**Selecting among crystals of space group Cm a crystal with a prescribed band gap**

From 14 crystals of space group Cm, a crystal is to be identified whose band gap is 0.58 eV, within 0.08 eV. The band gap is obtained one candidate at a time from HSE06 calculations in VASP. All calculations use crystal structures that had previously been relaxed with PBEsol. The following table gives the mean atomic mass of all candidates, as known beforehand.

| candidate | mean atomic mass (u) |
|---|---|
| HgCdTe2 | 142.1 |
| Al3In3Sb2As2P2 | 73.4 |
| CdCoSe2 | 82.3 |
| ZrSiC2 | 35.8 |
| InSbTe2Se | 114.2 |
| Cd3Hg3Te3Se2S | 126.0 |
| Ni2TeS | 69.3 |
| WMo2TeO12 | 43.5 |
| Al4SbAs3 | 56.8 |
| Ga3In3AsP5 | 65.3 |
| In3Ag3TeSe5 | 99.2 |
| ScIn5N6 | 58.6 |
| Ge4PbTe3Se2 | 103.8 |
| LuAl2InO6 | 44.0 |

Among crystals of space group Cm, the band gap has in earlier results mostly fallen as the mean atomic mass rises, and the search is guided accordingly.

The search begins with ScIn5N6. Its band gap is calculated to be 1.47 eV.

The value is too high. Taking CdCoSe2 next, whose mean atomic mass is 82.3 u and thus higher, gives 2.06 eV.

Against the rule of thumb, the result for CdCoSe2 lies further from the target. Evidently the mean atomic mass does not account for everything, and the search goes on. Since the value is too high, a candidate with a higher mean atomic mass is chosen, namely Cd3Hg3Te3Se2S (126.0 u). The calculation gives 0.16 eV.

The last two results suggest, by a linear estimate, a mean atomic mass of about 116.3 u. InSbTe2Se is closest among those left, at 114.2 u. It yields 0.49 eV.

The last two results, joined by a straight line, point to a mean atomic mass of about 111.0 u. The nearest candidate left is Ge4PbTe3Se2 (103.8 u), which gives 0.55 eV.

The search is thus complete: this crystal meets the requirement within the tolerance.